The aim is to find which of 15 crystals of three elements has a formation energy of -0.549 eV/atom, to within 0.100 eV/atom. The formation energy is calculated for one candidate at a time with PBE+U in VASP. The volume per atom of each candidate, known from earlier calculations, is listed below.

| candidate | volume per atom (Å³) |
|---|---|
| Nd8Co4O17 (C2) | 12.9 |
| Mn2SiO5 (Cmc2_1) | 10.8 |
| Gd3Al2P4 (C2/c) | 21.4 |
| EuPt2Sn3 (Cmcm) | 22.9 |
| Eu2NbC2 (P4_2/mnm) | 19.8 |
| Ni6OF11 (Amm2) | 11.5 |
| BaMn4O6 (P-4m2) | 12.5 |
| MnTl5O4 (Pmn2_1) | 26.1 |
| Eu5CuSb3 (P6_3/mcm) | 32.3 |
| MgV2O5 (Cmcm) | 13.3 |
| BeCo2O4 (spinel) | 8.2 |
| Rb4V2O5 (P2_1/c) | 20.1 |
| Rb3VF7 (P4/mbm) | 18.8 |
| Co2SO5 (C2) | 12.9 |
| Gd2SnS5 (Pbam) | 21.6 |

The choice is guided by earlier results for crystals of three elements: in these, the formation energy is mostly higher where the volume per atom is larger.

The search starts with Ni6OF11, which gives -2.188 eV/atom.

Too low, so EuPt2Sn3 is chosen next for its larger volume per atom of 22.9 Å³. Its result is -0.504 eV/atom.

This is the crystal that matches -0.549 eV/atom, so the search finishes here.